Search among crystals that contain aluminium for a given effective electron mass

Which of 12 crystals that contain aluminium has an effective electron mass of 0.223 mₑ, within 0.050 mₑ? Runs with PBE in CP2K 2026.2 test one candidate at a time.

The candidates and their band gap, as known from earlier calculations, are as follows.

| candidate | structure | band gap (eV) |
|---|---|---|
| AlTlH4 | C2/c | 1.03 |
| K2Al2SO3 | R-3m | 2.89 |
| YAlN2 | R-3m | 0.71 |
| YAlO3 | Imma | 4.39 |
| ScAlGa4N6 | Cm | 2.14 |
| Li2ZrAlBO6 | R3m | 3.06 |
| AlGa2P2N | Imm2 | 0.36 |
| Sc3AlInN5 | C2/c | 1.09 |
| LuScAl2O6 | Pmma | 3.69 |
| Sc3AlInN5 | Cm | 1.28 |
| TaNbAl2N4O2 | P1 | 2.88 |
| Al4BiAs3O12 | R3m | 3.34 |

Among crystals that contain aluminium, a larger band gap mostly goes with a larger effective electron mass, according to earlier results. We use this to choose the next candidate.

Li2ZrAlBO6 is calculated first. The effective electron mass is 0.557 mₑ. Above the target. Next candidate: ScAlGa4N6, with a smaller band gap of 2.14 eV. Result: 0.208 mₑ. This crystal meets the target. The search is complete.